Below, 9 crystals of three elements are examined one at a time until one has a density within 0.2 g/cm³ of 5.8 g/cm³. Each density is calculated with PBE in VASP. For all candidates the mean atomic mass is already known. It is listed here.

\begin{tabular}{lrr}
\hline
candidate & structure & mean atomic mass (u) \\
\hline
KNaBr2 & R-3m & 55 \\
Ca3Zr2N & P-4m2 & 53 \\
PdWSe3 & cubic perovskite & 105 \\
Sb2As2C & Immm & 81 \\
MgZr2O3 & Fmmm & 42 \\
Al3Sb2P & P4mm & 59 \\
Ti5Si2Te & F-43m & 53 \\
Zr3GeTe4 & P-3m1 & 107 \\
LaHfSb3 & cubic perovskite & 137 \\
\hline
\end{tabular}

Earlier results for crystals of three elements show that those with a higher mean atomic mass mostly have a higher density. This guides the choice of the next candidate.

We start with Ti5Si2Te. Its density is 2.6 g/cm³. The value lies below the target. The next candidate, Zr3GeTe4, has a higher mean atomic mass of 107 u and yields 7.1 g/cm³. A straight line through the two latest results meets the target at a mean atomic mass of about 91 u, so the next candidate is Sb2As2C, at 81 u. It yields 6.0 g/cm³. This crystal is the one the search was for. It took three runs to find it.